The question is which share of Ga replaced by Al gives Ga4AsP3 (Cm) a static permittivity of 10.77, allowing a deviation of 0.10. I answer it with the unnamed plane-wave code, at the r2SCAN level. For this question I am restricted to runs at 0, 25, 50, 75 and 100 %.

The run at 25 % comes first and gives 11.28. This lies too high, but from one point I cannot tell which way the setting should move. A second run at 75 % gives 10.20. A straight line through the last two runs reaches the target at about 49 %. The nearest setting available is 50 %, which gives 10.71. This is within the tolerance, so I stop here.